### Search over strain along [100] under uniaxial stress for a given volume per atom of Si3Ge3N8 (C2)

This search determines the strain along [100] under uniaxial stress that gives Si3Ge3N8 (C2) a volume per atom of 10.619 Å³ within 0.005 Å³. Each run is a PBE calculation in VASP. Results can be obtained for -1, -0.5, 0, +0.5 and +1 %, and for no setting in between or beyond.

The initial run is at 0 %. It gives 10.647 Å³. The last result is too high. Given that stretching a crystal usually gives it more volume, the search moves to -1 %. This setting yields 10.593 Å³. A straight line through the last two runs reaches the target at about -0.52 %. The nearest available setting is -0.5 %, which gives 10.620 Å³. This meets the target within the tolerance. The search ends after three runs.

Runs described in this section are collected below in the order they were carried out.

```
strain (%)  volume per atom (Å³)
0                         10.647
-1                        10.593
-0.5                      10.620
```